# Which of the crystals that contain nickel has the wanted isotopically pure lattice thermal conductivity at 300 K

Goal: among 8 crystals that contain nickel, find one whose isotopically pure lattice thermal conductivity at 300 K is 21.5 W/(m K) within 0.5 W/(m K). Method: PET-OMat-S calculations in UPET 0.3.1, one candidate after another.

The following table shows each candidate with its known mean atomic mass.

```
candidate  mean atomic mass (u)
TiNiGe                    59.73
YNiBi                    118.86
ScNiSb                    75.14
HfNiSi                    88.42
ScNiBi                   104.21
TiNiSn                    75.09
HfNiSn                   118.63
LuNiSb                   118.47
```

To decide which candidate to try, we use what is known about crystals that contain nickel. Earlier results show that those with a higher mean atomic mass mostly have a lower isotopically pure lattice thermal conductivity at 300 K.

Starting with HfNiSn, we obtain 16.9 W/(m K). To raise the result, we choose a lower mean atomic mass. The candidate ScNiBi (104.21 u) gives 9.7 W/(m K). Here the rule of thumb fails. The result for ScNiBi moved away from the target, so the mean atomic mass is not the whole story. We keep searching. To raise the result, we choose a lower mean atomic mass. The candidate TiNiSn (75.09 u) gives 14.9 W/(m K). Too low. Following the rule of thumb, we pick TiNiGe, with a lower mean atomic mass of 59.73 u. The result is 21.5 W/(m K). This result is within the tolerance, so this is the crystal being sought.